You wanted to know at which share of Ga replaced by In GaAlP2 (R3m) has a mean nearest-neighbour distance of 2.3932 Å, to within 0.0020 Å. I ran PBE in VASP at several settings to find out. Keep in mind that the calculations can only be done at 0, 33.3, 66.7 and 100 %.

First I tried 66.7 % and got 2.4077 Å. Since the value was too high and a single run gives no direction, I tried 0 % next and got 2.3824 Å.

From a linear estimate through the last two runs, the target should be at about 28 %. At 33.3 %, the nearest available setting, the result was 2.3929 Å. With that, the target of 2.3932 Å is met within the tolerance, and the search is done.

I have put every run mentioned above into the table below, listed in the order they were carried out.

| share replaced (%) | mean nearest-neighbour distance (Å) |
|---|---|
| 66.7 | 2.4077 |
| 0 | 2.3824 |
| 33.3 | 2.3929 |